# Search for the strain along [100] under uniaxial stress that gives Zn3Pt3Sn2 (Pmm2) the wanted volume per atom

At which strain along [100] under uniaxial stress does the volume per atom of Zn3Pt3Sn2 (Pmm2) reach 16.666 Å³, within 0.005 Å³? This was determined with r2SCAN calculations in VASP. Runs are restricted to -2, -1, 0, +1 and +2 %.

The search begins at 0 %, where the result is 16.683 Å³. Because stretching a crystal usually gives it more volume, a result that is too high points to -2 % as the next setting. That run gives 16.651 Å³. A straight line through the last two runs reaches the target at about -1.1 %. The nearest available setting is -1 %, which gives 16.664 Å³. With this value inside the tolerance, the search is complete.